## Biaxial strain in the (0001) plane as a handle on the strain normal to the plane of SnSb2Te4 (R-3m)

Using rev-vdW-DF2 in VASP, we vary the biaxial strain in the (0001) plane for SnSb2Te4 (R-3m) until its strain normal to the plane comes to 1.8 %, within 0.2 %. Runs are possible only at the following settings: -1.6, -0.8, +0.8 and +1.6 %.

At +1.6 %, the first result is -1.8 %. The current result is too low. We know that a crystal that is stretched in a plane usually gets thinner across it, so we move to +0.8 %, and the value there is -0.9 %.

From the last two runs, a linear estimate places the target at about -1.60 %. At -1.6 %, the nearest available setting, we obtain 1.9 %. That is close enough to the target of 1.8 %, and the search stops.